Screening crystals that contain indium for a given minimum direct gap

Using PBE0 in VASP, the minimum direct gap is calculated for candidates from a set of 15 crystals that contain indium, one after another, until one reaches 5.25 eV within 0.20 eV. The atomic positions and cell shapes were optimized in advance with another method, PBEsol.

The table lists each candidate together with its mean atomic mass, which is already known.

| candidate | structure | mean atomic mass (u) |
|---|---|---|
| ScInO3 | R3c | 42 |
| GaIn3P4 | P-43m | 67 |
| Al2In5As6N | Imm2 | 78 |
| GaInCu2S4 | I-4 | 55 |
| GaIn3As4 | P-43m | 89 |
| Ga4InP5 | R3m | 55 |
| GaIn3O6 | R3 | 51 |
| AlGaIn2N4 | I-4 | 48 |
| ScAl2InO6 | P-3m1 | 31 |
| InCuSe2 | I-42d | 84 |
| GaInO3 | R3c | 47 |
| Ga3InAs4 | P-43m | 78 |
| In2B3N5 | C2 | 33 |
| InCuW2O8 | P2 | 56 |
| ScAl2InSe6 | R3 | 69 |

In earlier results for crystals that contain indium, those with a higher mean atomic mass mostly had a smaller minimum direct gap. The search relies on this trend when choosing candidates.

For the first candidate, ScAl2InSe6, the calculated minimum direct gap is 2.84 eV.

Because the last result is too low, the search moves to a crystal with a lower mean atomic mass, namely ScInO3 (42 u). The result is 5.15 eV.

Since this result is within the tolerance of the target value, the search among the candidates is complete.